## Finding the thickness of a hydrogen-capped film with (110) faces that gives SnC (zinc blende) its wanted ionisation energy

For SnC (zinc blende), we search for the thickness of a hydrogen-capped film with (110) faces that yields an ionisation energy of 5.32 eV within 0.03 eV, running PBE0@PBE calculations in GPAW. We take the geometries from an earlier relaxation with r2SCAN. Only the settings 3.6, 5.3, 7.1 and 8.9 Å enter the calculations, so the answer must come from among them.

At 3.6 Å, the first calculation yields 5.87 eV. With the first run at the edge of the range and its value too high, every remaining candidate lies on one side. The search turns to 5.3 Å and obtains 5.51 eV. We continue in the same direction to 7.1 Å, since the last step did not go far enough. It gives 5.37 eV. A further step in the same direction, to 8.9 Å, follows and gives 5.30 eV. The value now falls within the tolerance, which ends the search after four runs.